Goal: one of 10 crystals of space group P3m1 that contain sulfur with a band gap of 1.871 eV, within 0.080 eV. Candidates are calculated singly with rSCAN in VASP. I took the structures from an earlier relaxation with PBEsol. I start from the known mean atomic mass of the candidates, listed here.

<table>
<tr><th>candidate</th><th>mean atomic mass (u)</th></tr>
<tr><td>MgZnSeS</td><td>50</td></tr>
<tr><td>Mg4TeS3</td><td>40</td></tr>
<tr><td>ZnHgTeS</td><td>106</td></tr>
<tr><td>ZnCd2S3</td><td>64</td></tr>
<tr><td>MgCdSeS</td><td>62</td></tr>
<tr><td>ZnHgSeS</td><td>94</td></tr>
<tr><td>Zn2Cd4Se3S3</td><td>76</td></tr>
<tr><td>Be2Cd4Se3S3</td><td>67</td></tr>
<tr><td>HgPbTeS</td><td>142</td></tr>
<tr><td>Cd4Pb2Se3S3</td><td>100</td></tr>
</table>

The choice follows what earlier results show for crystals of space group P3m1 that contain sulfur, namely that the band gap tends to fall as the mean atomic mass rises.

The search begins with ZnHgSeS. Its band gap is 0.275 eV. Since this falls short, the next candidate should have a lower mean atomic mass. I choose Mg4TeS3, at 40 u, and get 1.913 eV. That matches the target of 1.871 eV within the tolerance, and I stop after two runs.